For NbWO4 (P2_1/c), the pressure giving a lattice parameter b of 5.0329 Å within 0.0020 Å is located with PBE calculations in SIESTA 5.4.2. Calculations are available only at 0, 2, 4 and 6 GPa.

The calculation at 0 GPa comes first and gives 5.0672 Å. The result is too high. It is known that pressure usually shortens the lattice parameters, which points to 2 GPa. The run at 2 GPa gives 5.0553 Å. A linear estimate from the last two runs puts the target at about 5.8 GPa. The nearest setting available is 6 GPa, which gives 5.0320 Å. This is within tolerance of the target, and the search ends.